The question here is simple: which biaxial strain in the (001) plane gives MgS (rock salt) a strain normal to the plane of 0.5 %, to within 0.1 %? We answer it step by step with PBEsol calculations in VASP 6.6.1. We are limited to a fixed set of settings here, namely -1.5, -0.75, +0.75 and +1.5 %, so no other values can be chosen.

We begin at +0.75 %, which gives -0.4 %. So far the value is too low. Since a crystal that is stretched in a plane usually gets thinner across it, the next setting to try is -1.5 %, which gives 0.8 %. The last two runs define a straight line, which crosses the target near -0.94 %. The closest setting on offer is -0.75 %. It gives 0.4 %. The result is close enough to the target value of 0.5 %, so no further runs are needed.